At which pressure does the refractive index at 193 nm of Mg2C3 (Pnnm) reach 1.77, within 0.01? Calculations with PBEsol in VASP 6.6.1 answer this. Runs can only be done at 0, 3, 6 and 12 GPa. Nothing in between is available.

Starting at 0 GPa, the calculation returns 1.85.

With the first run at an extreme setting giving too high a value, there was only one way to go, and 3 GPa was run next, giving 1.77. That is close enough to the target of 1.77, so the search stops here after two runs.